# Finding a crystal with a chosen maximum gap near the Fermi level among point defects in crystals that contain indium

Question: which of 10 point defects in crystals that contain indium has a maximum gap near the Fermi level of 0.35 eV, within 0.03 eV? The maximum gap near the Fermi level is calculated one candidate at a time with PBEsol in VASP. The table lists the distance to the site's neighbours of each candidate, taken from earlier calculations.

| candidate | crystal structure | defect | mean distance to neighbours (Å) |
|---|---|---|---|
| Y3Sc2InN6 | P2/m | Mg-doped, cell of 24 atoms | 2.3882 |
| Al3Ga3InP7 | Cm | 11.1% Ge | 2.3756 |
| Ga3InP4 | R3m | Te-doped, cell of 32 atoms | 2.7357 |
| Al2InAsP2 | P3m1 | Ge-doped, cell of 24 atoms | 2.4348 |
| Ga3InO6 | R3 | 8.33% Zn | 2.0704 |
| Y2Sc2InN5 | R3m | Hg-doped, cell of 40 atoms | 2.4332 |
| AlGa4InP6 | P3m1 | Ti-doped, cell of 36 atoms | 2.3964 |
| Ga2InAsP2 | P3m1 | S-doped, cell of 24 atoms | 2.5023 |
| AlInTeC | R3m | 14.3% As | 2.4281 |
| Al5InN6 | P3m1 | O-doped, cell of 48 atoms | 1.9809 |

Among point defects in crystals that contain indium, a larger distance to the site's neighbours has mostly gone with a smaller maximum gap near the Fermi level in earlier results. The search uses this to pick candidates. The search starts at AlInTeC with 14.3% As, which gives a maximum gap near the Fermi level of 0.57 eV. The result is too high. Moving to a larger distance to the site's neighbours, S-doped Ga2InAsP2 at 2.5023 Å gives 0.33 eV. This crystal is the one that was looked for, and the search ends.